The task is to find, among 8 crystals of space group I-4m2, a crystal with a Fermi velocity of 10.139 ×10⁵ m/s, to within 0.300 ×10⁵ m/s, calculating one candidate at a time with LDA in SIESTA 5.4.2. The crystal structures were relaxed beforehand with PBE, and these calculations start from those structures.

We already know the mean atomic mass of all the candidates:

| candidate | mean atomic mass (u) |
|---|---|
| GaPb | 138 |
| MnFeNi2 | 57 |
| SiPb | 118 |
| TaAl2Ni | 73 |
| GePb | 140 |
| SnPb | 163 |
| GaSn | 94 |
| NbAl2Ni | 51 |

So, going by earlier results for crystals of space group I-4m2, a higher mean atomic mass mostly means a higher Fermi velocity, and that is how the candidate is chosen.

1. Beginning with TaAl2Ni, we get a Fermi velocity of 3.203 ×10⁵ m/s.
2. Since that is too low, GePb, with a higher mean atomic mass of 140 u, is next. Result: 11.249 ×10⁵ m/s.
3. The linear estimate from the last two results is a mean atomic mass of about 131 u. Of those left, GaPb is nearest, with 138 u, and it comes out at 10.081 ×10⁵ m/s.

That matches the target of 10.139 ×10⁵ m/s, so this is the crystal the search was after.